We are given 14 crystals that contain germanium and need one with a volume per atom of 11.1 Å³, to within 0.6 Å³. Candidates are calculated one by one using r2SCAN in VASP.

For every candidate, the mean atomic mass is known in advance:

| candidate | structure | mean atomic mass (u) |
|---|---|---|
| Si3Ge11Sn2 | Pm | 70.04 |
| Si5GeN8 | Cc | 23.22 |
| CdGe2Te3 | P-3m1 | 106.74 |
| CoNi2PdSi2Ge2 | Pmm2 | 60.52 |
| Fe4Co2SiGe | Pmn2_1 | 55.25 |
| SiGe7Sn4 | P3m1 | 84.28 |
| ZrHfSi2Ge2 | C2 | 78.52 |
| LaGe2 | P6/mmm | 94.72 |
| NbRhGe | half-Heusler | 89.48 |
| Hf2GeN4 | Imma | 69.38 |
| MgMn6Ge3Sn3 | P-6m2 | 71.38 |
| NaAg3Ge2S6 | P1 | 57.02 |
| Ge4PbTe2Se3 | I4mm | 98.98 |
| Si18GeSn | Cm | 34.84 |

To guide the choice, we use a trend from earlier results for crystals that contain germanium: those with a higher mean atomic mass mostly have a larger volume per atom.

We begin with NbRhGe and obtain 17.5 Å³.

To bring the result down, the search picks a crystal with a lower mean atomic mass: CoNi2PdSi2Ge2 (60.52 u). It gives 12.8 Å³.

The last two results, joined by a straight line, point to a mean atomic mass of about 50.05 u. Nearest among those left is Fe4Co2SiGe (55.25 u), which yields 11.2 Å³.

Here we have found the crystal in question, and no further run is needed.